Using VASP 6.6.1 and PBEsol, we look for the shear strain between [001] and [110] at which the calculated band gap of GaAl3N4 (P-43m) equals 3.23 eV, allowing a deviation of 0.02 eV. For this task, the runs have been set up at 0, +1.8, +3.6 and +5.4 % and at no other settings.

Our first run is at 0 %, and it comes out at 3.31 eV.

Since the first run already sat at an end of the range and came out too high, the search can only move the other way. +3.6 % gives 3.13 eV.

A straight line through the last two runs reaches the target at about +1.6 %. The nearest available setting is +1.8 %, and it gives 3.23 eV.

This result is within the tolerance, which completes the search.

Here are all the runs from this section, listed in the order they were carried out.

```
strain (%)  band gap (eV)
0                    3.31
3.6                  3.13
1.8                  3.23
```